# Tuning the minimum direct gap of Mg2SeS (P-4m2) by strain along [100] under uniaxial stress

Target: minimum direct gap of Mg2SeS (P-4m2) equal to 2.776 eV ± 0.009 eV, varying the strain along [100] under uniaxial stress. Method: LDA, run in SIESTA 5.4.2. Only the settings -3, -2, -1 and 0 % can be computed.

Starting at 0 %, the result is 2.840 eV. An extreme setting was used first and gave a value above the target. The search is thus confined to the settings on the opposite side, of which -2 % is taken next. It yields 2.755 eV. With the target enclosed between the values at -2 % and 0 %, the next setting is -1 %, which lies between them. It yields 2.801 eV. The target 2.776 eV is bracketed by the results for the adjacent settings -2 % and -1 %, and neither result is within the tolerance. Of the two, -2 % comes closer, at 2.755 eV. Interpolating linearly, the target would be reached near -1.5 %.